The question is which biaxial strain in the (001) plane gives CdTe (zinc blende) a maximum zone-centre phonon frequency without LO shift of 147.4 cm⁻¹, with a tolerance of 0.4 cm⁻¹. Runs with LDA in GPAW settle it. The calculations cover only the settings -2, -1, 0, +1 and +2 %.

We start the search at 0 %, which gives 148.5 cm⁻¹.

We are above the target but cannot yet tell which way to move, so we calculate at +1 % as well. This gives 147.5 cm⁻¹.

Here the result reaches the target of 147.4 cm⁻¹ within the tolerance, and the search ends.